Locating a target Debye temperature among crystals that contain silver

Among 9 crystals that contain silver, one with a Debye temperature of 187.56 K, within 3.00 K, is sought. The Debye temperature is calculated for one candidate after another with PET-OMat-S in UPET. Values of the mean atomic mass are known for all candidates and are summarised below.

| candidate | structure | mean atomic mass (u) |
|---|---|---|
| AlCuAg2 | Cm | 76.6 |
| SrAg2BiP | I4mm | 108.7 |
| NiCuAg2Sn2 | Immm | 95.9 |
| Ag2O | CdI2 type | 77.2 |
| Y4InAgHg2 | R-3m | 122.4 |
| TaAgW2 | Cmm2 | 164.1 |
| GaAgSe2 | P-4m2 | 83.9 |
| Ag2PdSn | P3m1 | 110.2 |
| MgTiTlAg | F-43m | 96.1 |

Among crystals that contain silver, a lower Debye temperature is mostly seen where the mean atomic mass is higher, according to earlier results. This guides the selection.

As the first candidate, AlCuAg2 is calculated, and its Debye temperature comes out as 265.39 K. The result exceeds the target, and a candidate with a higher mean atomic mass is therefore chosen, namely Y4InAgHg2 (122.4 u). It yields 184.59 K. The target value of 187.56 K is reached with this crystal, after two runs in total.